A target minimum direct gap among films with (010) faces that contain nitrogen

The search covers 10 films with (010) faces that contain nitrogen and seeks a minimum direct gap of 1.6 eV, within 0.1 eV. The minimum direct gap of each candidate is calculated separately with PBEsol in GPAW 26.7.0. The mean nearest-neighbour distance of the candidates, as obtained in earlier calculations, is summarised in the following table.

```
candidate,crystal structure,film,mean nearest-neighbour distance (Å)
ZnGeN2(010),Pna2_1,12.8 Å,1.88
YIn2N3(010),Immm,7.2 Å,2.31
GeSnN2(010),Ima2,3.8 Å,1.88
ZrSiN2F2(010),Fdd2,4.9 Å,1.75
AlB2N3(010),Cc,12.1 Å,1.51
AlBN2(010),Pmc2_1,20.1 Å,1.66
KCSN(010),Pbcm,9.9 Å,1.70
YScInN3(010),Imm2,9.4 Å,2.25
NaNO2(010),Imm2,10.8 Å,1.54
TiSiN2O(010),Cc,11.6 Å,1.70
```

Within films with (010) faces that contain nitrogen, earlier results link a larger mean nearest-neighbour distance to a smaller value of minimum direct gap in most cases. The candidates are chosen accordingly.

The calculation for AlBN2(010), taken first, yields 2.1 eV.

Too high a value calls for a larger mean nearest-neighbour distance, so ZrSiN2F2(010) (1.75 Å) follows. It gives 2.7 eV.

With ZrSiN2F2(010), the result moved away from the target. The mean nearest-neighbour distance is therefore not all that counts, and further candidates are needed. To bring the value down, the next candidate is ZnGeN2(010), with a larger mean nearest-neighbour distance of 1.88 Å. Its result is 1.6 eV.

The search ends with ZnGeN2(010), whose value of 1.6 eV meets the target after three runs.